Searching crystals that contain arsenic for a chosen longitudinal speed of sound

The search ran over 11 crystals that contain arsenic, looking for a longitudinal speed of sound of 4.6 km/s within 0.3 km/s. Candidates were calculated one after another with GFN1-xTB in tblite. From earlier calculations we already had the mean nearest-neighbour distance of each candidate, listed below.

```
candidate    structure  mean nearest-neighbour distance (Å)
B4AsN3           P-43m                                1.691
Al4GaAs5           R3m                                2.423
B6AsN5            P31m                                1.627
Al2Ga4As3P3         C2                                2.420
Al4AsP3          I-42m                                2.395
AlGa4As5           R3m                                2.473
Al4As3P             Pm                                2.390
AlGa2As3          C222                                2.447
Al7As5P2           R3m                                2.397
Al2In3AsP4          Cm                                2.440
Al3Ga2As4P        Imm2                                2.421
```

The choice was guided by earlier results for crystals that contain arsenic, where those with a larger mean nearest-neighbour distance mostly had a lower longitudinal speed of sound.

Our first calculation was for Al4As3P and gave a longitudinal speed of sound of 5.6 km/s.

That was too high, so the next crystal had a larger mean nearest-neighbour distance. It was AlGa2As3, with 2.447 Å, and it gave 4.6 km/s.

That result met the target, and we were done after two runs.